# Finding the pressure at which TiNiGe (half-Heusler) reaches a target mean nearest-neighbour distance

Question: at which pressure does the mean nearest-neighbour distance of TiNiGe (half-Heusler) reach 2.434 Å, within 0.003 Å? Calculations with PET-OMat-S in UPET 0.3.1 answer it. Runs are possible only at 0, 3, 6 and 12 GPa.

Starting at 0 GPa, the calculation returns 2.452 Å.

The value so far is too high. Since pressure usually brings the atoms closer together, the next run uses 3 GPa. It gives 2.436 Å.

The result is close enough to the target of 2.434 Å. The search stops here.